The task was to set the biaxial strain in the (001) plane so that Cu4I3Cl (P-43m) had a volume per atom of 24.272 Å³, within 0.010 Å³. Calculations with PBEsol in VASP 6.6.1 answered it. The available settings were -1.5, -1, -0.5 and 0 %. No others could be used.

The first run was at -1.5 %. It gave 24.050 Å³. We had a value that was too low. The physics was clear: stretching a crystal usually gives it more volume. So -1 % came next. Its result was 24.126 Å³. The linear estimate from the last two runs was about -0.04 %. The nearest setting we could use was 0 %. There the value was 24.274 Å³. The target was 24.272 Å³, and this result fell within the tolerance. The search ended.